Worked exercise: searching crystals of space group Cmc2_1 for a given formation energy

The task is to find, among 12 crystals of space group Cmc2_1, a crystal with a formation energy of -0.557 eV/atom, within 0.100 eV/atom. The formation energy is computed for one candidate after another, using MACE-MPA-0+D3(BJ) in MACE 0.3.16. Earlier calculations give the mean nearest-neighbour distance of each candidate. The table below lists these values.

```
candidate  mean nearest-neighbour distance (Å)
Zn3Te2S                                  2.440
AlHO2                                    1.449
TaAlO4                                   1.845
Cs2S3                                    2.631
Zn2CdTe3                                 2.681
Zn2CdS3                                  2.367
Zn2CdO3                                  2.022
Ga3AsP2                                  2.376
ScHO2                                    1.546
Ti2N2O                                   1.863
Li2SnS3                                  2.376
Zn2CdSe3                                 2.491
```

Earlier results give us a guide for crystals of space group Cmc2_1. The mean nearest-neighbour distance and the formation energy mostly rise together in them. So a larger mean nearest-neighbour distance points to a higher formation energy.

We start with Zn2CdS3. The calculation gives -0.805 eV/atom. We are below the target. We therefore move to a larger mean nearest-neighbour distance. The candidate Zn3Te2S has 2.440 Å and gives -0.530 eV/atom. This lies within the tolerance. The search therefore stops at this crystal.